So, for SrTe (rock salt): which biaxial strain in the (001) plane brings its band gap to 2.86 eV, to within 0.01 eV? We'll work it out with G0W0@PBE, using ABINIT 10.8.3. Before any of this, the crystal structures were relaxed using PBEsol. We can only run it at -0.8, 0, +0.8 and +1.6 %, so those are the settings to pick from.

Our first run is at 0 %, and it comes out at 2.79 eV. We're under the target. To see which way things go, we try +1.6 %, and that gives 2.86 eV. This is close enough to 2.86 eV, within the tolerance, so the search is done after two runs.